Among 8 crystals that contain lithium, which one has an effective hole mass of 1.47 mₑ to within 0.06 mₑ? We calculate the effective hole mass with LDA in ABINIT, taking one candidate at a time.

As a starting point, earlier calculations supply the minimum direct gap of each candidate, summarised below.

```
candidate             minimum direct gap (eV)
LiBeSb (P4/nmm)                          0.87
LiCl (rock salt)                         6.60
Li2TaNbO6 (R3)                           3.56
NaLi2As (Heusler)                        1.83
Li2ZrMoO6 (R-3)                          2.38
LiAgS (half-Heusler)                     0.42
NaLiO (P6_3/mmc)                         3.40
CsLiO (P6_3/mmc)                         1.89
```

Earlier results for crystals that contain lithium show that those with a larger minimum direct gap mostly have a larger effective hole mass. We use this to guide the choice among the candidates.

Our first calculation is for LiAgS, and the result is 0.24 mₑ. The result lies below the target, and we therefore turn to a crystal with a larger minimum direct gap: NaLiO, whose minimum direct gap is 3.40 eV. It gives 1.45 mₑ. NaLiO meets the target with 1.45 mₑ, after two runs.